**Searching films with (010) faces that contain nitrogen for a target minimum direct gap**

Our task is to find, among 9 films with (010) faces that contain nitrogen, a crystal with a minimum direct gap of 1.84 eV, within 0.10 eV. Each candidate gets its own PBEsol calculation in VASP 6.6.1. From earlier calculations we already have the mean nearest-neighbour distance of each candidate, and we put them in a table.

```
candidate        crystal structure                    film  mean nearest-neighbour distance (Å)
LaCN2Cl(010)                P2_1/m                   4.0 Å                                 1.78
Sc3Al2N5(010)                 Immm                   8.8 Å                                 2.10
CaCd2C3N6(010)                C2/m                  16.0 Å                                 1.51
AlBN2(010)                      Cm                   6.7 Å                                 1.56
K4C4S3N4O(010)                   –  13 Å, O at the surface                                 1.70
ScAlN2(010)                     Cm                  15.4 Å                                 1.92
ScInN2(010)                 Pmc2_1                  18.3 Å                                 2.09
Al2In2AsN3(010)                 Cm                   5.3 Å                                 1.99
ScAlGaN3(010)                 Imm2                   8.7 Å                                 2.07
```

Here the mean nearest-neighbour distance helps us. For films with (010) faces that contain nitrogen, earlier results show that a larger mean nearest-neighbour distance mostly means a smaller minimum direct gap, so we pick candidates accordingly. First up is Al2In2AsN3(010). It comes out at 0.59 eV. That lands too low. We choose K4C4S3N4O(010), which has a smaller mean nearest-neighbour distance of 1.70 Å, and get 4.33 eV. Fitting a straight line to the last two results, we land at a mean nearest-neighbour distance of roughly 1.89 Å. Among those left, ScAlN2(010) is closest with 1.92 Å, and it gives 1.86 eV. Here we find it: this is the crystal we are after.